For BN (wurtzite), we look for the share of N replaced by P that brings the maximum zone-centre vibration frequency to 1034.8 cm⁻¹, allowing a tolerance of 10.0 cm⁻¹. Each run is a GFN1-xTB calculation in tblite 0.8.0. Only the following settings can be computed: 0, 33.3, 66.7, 83.3 and 100 %.

We start with 66.7 % and obtain 901.4 cm⁻¹. This is too low, and a single run does not tell us which way to go, so we make a second run at 0 %. It gives 1034.1 cm⁻¹. Since this falls within the tolerance, the search ends after two runs.